This search concerns Ga6As5P (Cm). We want its bulk modulus to come to 46 GPa, within 1 GPa, by choosing the share of Ga replaced by In. Each setting is calculated with SevenNet-0 in SevenNet. Settings in between cannot be run. The allowed settings are 16.7, 50, 83.3 and 100 %.

At 16.7 %, the first run gives 58 GPa. The first run was made at an extreme setting. Its result was too high. That leaves only the settings on one side. The next choice is 83.3 %, which gives 46 GPa. This value is close enough to the target. No further runs are needed.